# The volume per atom of BeTe (zinc blende) as a function of isotropic strain

At what isotropic strain does the volume per atom of BeTe (zinc blende) reach 24.06 Å³ within 0.10 Å³? Runs with r2SCAN in the unnamed plane-wave code settle this. Calculations are available only at 0, +0.5, +1, +1.5, +2, +2.5 and +3 %, so the answer must be chosen from these settings.

At 0 %, the starting point, the result is 22.63 Å³. The value so far is too low. Since a stretched lattice has more volume per atom, the next run uses +1 %, which gives 23.31 Å³.

A linear estimate places the target at about +2.10 %. At +2 %, the nearest available setting, the result is 24.01 Å³. The target of 24.06 Å³ is thereby reached within the tolerance, after three runs in total.